This search goes through 11 titanium vacancies in crystals that contain germanium to find one with a defect formation energy of 2.746 eV within 0.100 eV. The calculations use r2SCAN in the unnamed code, one crystal at a time.

For each candidate, the outward shift of the neighbours is already known from previous calculations. The values are:

| candidate | crystal structure | defect | mean outward shift of neighbours (Å) |
|---|---|---|---|
| Ti8Si7Ge | Pmmm | Ti vacancy (site 2 of 4), cell of 31 atoms | −0.046 |
| Ti2SiGeO8 | Immm | Ti vacancy, cell of 35 atoms | 0.105 |
| TiGe2 | Fddd | Ti vacancy, cell of 35 atoms | −0.045 |
| TiNbSiGe | Cm | Ti vacancy, cell of 31 atoms | −0.076 |
| Ti4Si5Ge3 | C2 | Ti vacancy (site 2 of 3), cell of 35 atoms | −0.033 |
| Ti10Si3Ge3 | P-62m | Ti vacancy (5-fold site), cell of 31 atoms | −0.009 |
| TiPtGe | R3m | Ti vacancy, −0.5% biaxial strain in the (111) plane, cell of 23 atoms | 0.004 |
| Ti5Ge3 | P6_3/mcm | Ti vacancy (8-fold site), cell of 31 atoms | −0.057 |
| TiPdGe | P-62m | Ti vacancy, cell of 26 atoms | 0.012 |
| Ti5Ge3N | P6_3/mcm | Ti vacancy (8-fold site), cell of 35 atoms | −0.076 |
| Ti4Si3Ge | P2/m | Ti vacancy (site 1 of 2), cell of 31 atoms | −0.070 |

Since earlier results for titanium vacancies in crystals that contain germanium show that a larger outward shift of the neighbours mostly goes with a higher defect formation energy, the outward shift of the neighbours serves as a guide in this search.

1. Starting with the Ti vacancy in Ti5Ge3, we obtain a defect formation energy of 1.208 eV.
2. That is below the target, so we choose the Ti vacancy in Ti4Si5Ge3, whose outward shift of the neighbours of −0.033 Å is larger. It gives 3.702 eV.
3. A straight line through the last two results places the target at an outward shift of the neighbours of about −0.042 Å. The closest remaining candidate is the Ti vacancy in TiGe2 (−0.045 Å), which gives 2.082 eV.

Taken together, the results and the search rule indicate that the wanted crystal should have an outward shift of the neighbours in the range from −0.045 Å to −0.033 Å. None of the untried candidates has an outward shift of the neighbours in this range, so the search stops here. Of all crystals computed, the Ti vacancy in TiGe2 came closest, with 2.082 eV.